This search looks for the biaxial strain in the (111) plane that brings the volume per atom of NiSi2 (fluorite) to 13.1 Å³, with a tolerance of 0.1 Å³, using PBE calculations run in VASP. The available settings for this search are -2, -1, 0, +1 and +2 %, so the answer has to be taken from these alone.

We begin at 0 %, which yields 13.4 Å³. Because stretching a crystal usually gives it more volume, a result that is too high tells us which side of the range to try next. We therefore choose -1 % and obtain 13.3 Å³.

Based on a linear estimate through the last two runs, the target should lie at about -3.0 %. At -2 %, the nearest available setting, the result is 13.1 Å³. This lies within the tolerance, which completes the search.